We ask which of 10 crystals of three elements has a Young's modulus of 31.4 GPa, within 4.0 GPa, and calculate the Young's modulus one candidate at a time with SevenNet-0+D3(BJ) in SevenNet 0.13.0. Earlier calculations give the volume per atom of each candidate, as the table lists.

```
candidate,structure,volume per atom (Å³)
SiCO4,C222_1,10.16
GaAlAs2,R3m,22.82
In4Se3S,P3m1,28.92
Sc2I3Br3,R3,34.41
Zn2PbO4,spinel,12.57
LiNbO3,R3c,10.76
In2BiAs,P-4m2,33.24
Sn3CO8,C2,12.67
KTaO3,cubic perovskite,12.89
BSbO4,I-4,13.38
```

Among crystals of three elements, a larger volume per atom mostly goes with a lower Young's modulus, according to earlier results. The search uses this to pick the next candidate.

We begin with BSbO4, which gives 52.2 GPa. Since the value lies above the target, we choose a larger volume per atom and calculate In4Se3S (28.92 Å³), which gives 33.0 GPa. This crystal is the one the search looks for, so it ends here.